**Volume per atom of SnS2 (Fd-3m) as a function of strain along [001] under uniaxial stress**

The aim is the strain along [001] under uniaxial stress at which SnS2 (Fd-3m) has a volume per atom of 23.060 Å³, within 0.010 Å³. Runs with PBEsol in the unnamed plane-wave code are used to find it. Runs are available only at -3.6, -2.4, -1.2 and 0 %.

The first run, at 0 %, gives 23.159 Å³. So far the value was too high. The next setting, −2.4 %, lies on the side indicated by the fact that stretching a crystal usually gives it more volume. Its result was 22.956 Å³.

A linear estimate points to roughly −1.2 %, so the next run is at the nearest setting, −1.2 %. It gives 23.055 Å³. The value is close enough to the target, so no further run is needed. The search took three runs.